Using mBJ in VASP, we look for a crystal with a minimum direct gap of 0.663 eV, within 0.090 eV, among 13 crystals that contain indium. The candidates are calculated one by one. For the geometry, we used structures that had already been relaxed with r2SCAN. Each candidate comes with a known mean atomic mass, shown in this table.

| candidate | mean atomic mass (u) |
|---|---|
| AlIn2N3 (Immm) | 49.77 |
| ZrIn2PbO6 (R32) | 62.41 |
| Sc2In2BN5 (R3m) | 40.04 |
| Sc2Al3InN6 (Amm2) | 30.81 |
| AlGaIn3N5 (R3m) | 51.12 |
| AlGa2InSb4 (Pmm2) | 96.04 |
| MgHfIn2O6 (P-3m1) | 52.84 |
| GaIn4As5 (I-4) | 90.36 |
| In2CuAgTe2Se2 (C2) | 101.77 |
| Y3Sc2In3N8 (Cm) | 50.82 |
| MgZnIn4O8 (F-43m) | 48.35 |
| Ga2InP3 (Imm2) | 57.86 |
| ScGaIn2N4 (Cm) | 50.04 |

Earlier results for crystals that contain indium show that those with a higher mean atomic mass mostly have a smaller minimum direct gap. We use this to guide the choice.

The first candidate is ScGaIn2N4, and its minimum direct gap comes out as 2.578 eV.

Since we are above the target, we move to a higher mean atomic mass and try GaIn4As5, with a mean atomic mass of 90.36 u. This gives 0.699 eV.

We have found it: GaIn4As5, with 0.699 eV, after two runs.